Task: find the pressure at which the lattice parameter c of LiHf2SbO6 (I-42m) reaches 8.07 Å, within 0.01 Å. Each run calculates the lattice parameter c with PBEsol in VASP 6.6.1. Only the settings 0, 2, 4 and 8 GPa are available for runs.

The first run, at 0 GPa, gives 8.15 Å. With the value too high, the search moves toward 4 GPa because pressure usually shortens the lattice parameters. That run gives 8.11 Å. A straight line through the last two runs reaches the target at about 8.0 GPa. The nearest available setting, 8 GPa, gives 8.07 Å. This meets the target 8.07 Å within the tolerance. The search ends here, after three runs.